At what pressure does the basal-plane lattice thermal conductivity at 300 K of Zr2SN2 (P-3m1) reach 19.66 W/(m K), within 0.30 W/(m K)? Calculations with PBEsol in Quantum ESPRESSO are used to answer this. The available settings are limited to 0, 2, 4 and 8 GPa.

The first run, at 0 GPa, gives 18.04 W/(m K). With the extreme setting already giving too low a value, only settings in one direction are left to test. Next is 2 GPa, with a result of 19.77 W/(m K).

This run is within the tolerance, and the search concludes after two runs. Exactly 19.66 W/(m K) would require about 1.87 GPa, as interpolation between the runs shows.